Goal: a uniaxial stress of 4.6 GPa (within 0.4 GPa) for Si4GeC (Imm2), reached by changing the strain along [100] under uniaxial stress. Calculations were done with PBEsol in VASP 6.6.1. The possible settings were -3, -1.5, +1.5 and +3 %, and runs were restricted to these.

At -3 %, the first calculation gave -3.9 GPa. Because more stretching needs more tensile stress and the last result was too low, the next setting followed directly: +1.5 %. Its run gave 2.2 GPa.

A linear estimate from the last two runs gave about +3.3 %. At +3 %, the nearest available setting, the result was 4.3 GPa. That result met the target of 4.6 GPa, and no further runs were made.